# Searching crystals that contain strontium for a wanted formation energy

Which of 9 crystals that contain strontium has a formation energy of -2.7413 eV/atom, within 0.1000 eV/atom? To find out, we run PBE calculations in SIESTA, one candidate per run.

We can write down the volume per atom for each candidate, since earlier calculations already give it:

| candidate | structure | volume per atom (Å³) |
|---|---|---|
| BaSrF4 | Fd-3m | 18.53 |
| SrLuAl4Ge4 | P2/m | 21.98 |
| SrNi2Ge2 | I4/mmm | 18.22 |
| BaSrTi2O6 | Pm | 12.78 |
| BaSrZr2O6 | Cmmm | 14.80 |
| Sr6BiSbN2 | Fm-3m | 28.61 |
| SrPd | Cmcm | 27.62 |
| Sr2RuS2O2 | I4/mmm | 17.93 |
| Sr2ZrSnO6 | Fm-3m | 14.35 |

Because earlier results for crystals that contain strontium show a larger volume per atom mostly paired with a higher formation energy, the volume per atom guides which candidate to try.

Starting with SrNi2Ge2, we get a formation energy of -0.5099 eV/atom.

That is too high, so a crystal with a smaller volume per atom comes next: BaSrTi2O6, with a volume per atom of 12.78 Å³. It gives -3.3476 eV/atom.

A straight line through the last two results puts the target at a volume per atom of about 13.94 Å³. Of the candidates left, Sr2ZrSnO6 is nearest, at 14.35 Å³, and gives -2.7743 eV/atom.

That matches -2.7413 eV/atom, so the search ends here after three runs.